The search covers 11 crystals of space group F-43m. Sought: a band gap of 1.39 eV within 0.20 eV, calculated with HSE03 in VASP 6.6.1, one candidate per run. Geometries come from an earlier relaxation with PBEsol. Known in advance for all candidates: the mean atomic mass.

```
candidate  mean atomic mass (u)
Al6GaBN8                   22.2
HfSiO4                     45.1
CsRbSnCl6                  61.1
TiZnGaIr                   93.8
ZrSiO4                     30.6
SnSiO4                     35.1
GaMo4Se8                   83.5
CsRbSnI6                  122.1
MgTiGaIr                   83.5
TiSiO4                     23.3
MgAl4CoO8                  22.8
```

Earlier results for crystals of space group F-43m show that a higher mean atomic mass mostly goes with a smaller band gap. This guides the choice of the next candidate. The first candidate, TiZnGaIr, gives 0.58 eV. Since the value is below the target, MgTiGaIr follows, with its lower mean atomic mass of 83.5 u. It gives 1.51 eV. This crystal is the one sought. Search complete.